**Search among crystals that contain strontium for a target formation energy**

We search 12 crystals that contain strontium for a formation energy of -2.30 eV/atom within 0.10 eV/atom. The formation energy of each candidate is calculated separately with PBE in VASP. For all candidates, the mean atomic mass is known in advance, as listed below.

| candidate | mean atomic mass (u) |
|---|---|
| BaSrCoPb3 (Fddd) | 150.91 |
| BaSrNi4 (Pnma) | 76.62 |
| SrZnPdSi2 (I-4m2) | 63.12 |
| BaSrMn2O6 (P6_3/mmc) | 43.08 |
| SrCaZr2O6 (P4/mmm) | 40.61 |
| SrTi2Si2 (P4mm) | 47.90 |
| SrRuN2 (P4/nmm) | 54.18 |
| SrCaCr2Bi4 (P4mm) | 133.45 |
| Sr3FeSn2Sb (Cmce) | 96.84 |
| SrNi2AuGe (P4/nmm) | 94.92 |
| Sr2ZrMnO6 (P4/mmm) | 41.74 |
| Sr3Cr2Ge2 (Pbcm) | 73.16 |

Earlier results are available for crystals that contain strontium. They show that the formation energy mostly rises with the mean atomic mass, so a higher mean atomic mass points to a higher formation energy. This guides the selection.

For SrNi2AuGe, the first candidate, the formation energy is -0.32 eV/atom. Since the value is too high, SrCaZr2O6 is taken next for its lower mean atomic mass of 40.61 u. The result is -3.21 eV/atom. A straight line through the last two results puts the target at a mean atomic mass of about 57.71 u. Of the remaining candidates, SrRuN2 comes nearest, with 54.18 u. It gives -0.14 eV/atom. A linear estimate gives a mean atomic mass of about 44.63 u. Among the remaining candidates, BaSrMn2O6 comes closest at 43.08 u. It gives -2.26 eV/atom. This crystal meets the target within the tolerance. The search is complete.